**Finding the thickness of a film with (10-10) faces at which Pd2Si (P-62m) reaches a chosen density of states near the Fermi level**

For Pd2Si (P-62m), the question is what thickness of a film with (10-10) faces gives a density of states near the Fermi level of 0.317 states/eV per atom, within 0.005 states/eV per atom. Runs at different settings were calculated in Quantum ESPRESSO 7.5 with PBE. No settings other than 5.7, 11.3, 17 and 22.6 Å can be used in the calculations.

The value at 11.3 Å, the first setting tried, is 0.280 states/eV per atom.

The result lies below the target, but with only one run it is not clear which way to move. A second run at 5.7 Å gives 0.316 states/eV per atom. Since this lies within the tolerance, no further runs are needed.